**The lattice parameter a of ZrPbS3 (Pnma) as a function of share of Zr replaced by Hf**

For ZrPbS3 (Pnma) I wanted the share of Zr replaced by Hf at which the lattice parameter a reaches 8.8172 Å, within 0.0020 Å. I searched for it with LDA calculations in GPAW. Runs can be done at 0, 25, 50, 75 and 100 % and at no other setting.

The search began at 75 %, with a result of 8.7905 Å. The result lies below the target, but one run says nothing about the direction, so I added a run at 25 %. That gave 8.8072 Å. The direction was right, but the step was too short, so the next run was at 0 %. It gave 8.8169 Å. Since this lies within the tolerance, no further runs were needed. The search took three runs in total.

The runs described above appear in the table below, earliest first.

```
share replaced (%)   a (Å)
75                  8.7905
25                  8.8072
0                   8.8169
```